The goal is an effective electron mass of 0.591 mₑ, within 0.010 mₑ, among 8 crystals of three elements. We calculate candidates one by one with PBE in FLEUR MaX-R8.1. We take the structures from an earlier relaxation with r2SCAN.

For each candidate, we already know the minimum direct gap from previous calculations. The table collects these values.

<table>
<tr><th>candidate</th><th>structure</th><th>minimum direct gap (eV)</th></tr>
<tr><td>GaAlAs2</td><td>P3m1</td><td>0.991</td></tr>
<tr><td>CdPbSe2</td><td>P-4m2</td><td>1.149</td></tr>
<tr><td>RbKH2</td><td>P4/mmm</td><td>2.843</td></tr>
<tr><td>RbNaH2</td><td>P4/mmm</td><td>2.054</td></tr>
<tr><td>RbLiSe</td><td>half-Heusler</td><td>2.164</td></tr>
<tr><td>RbLiH2</td><td>P4/mmm</td><td>1.970</td></tr>
<tr><td>LiAuCl2</td><td>R-3m</td><td>1.479</td></tr>
<tr><td>Sc3AlO6</td><td>R-3</td><td>4.237</td></tr>
</table>

The choice of candidates follows earlier results for crystals of three elements, in which those with a larger minimum direct gap mostly show a larger effective electron mass.

We begin with GaAlAs2 and obtain an effective electron mass of 0.076 mₑ. We need a higher result, so we take RbLiH2, with a larger minimum direct gap of 1.970 eV. The calculation gives 0.593 mₑ. That makes this crystal the one we want, and we stop here.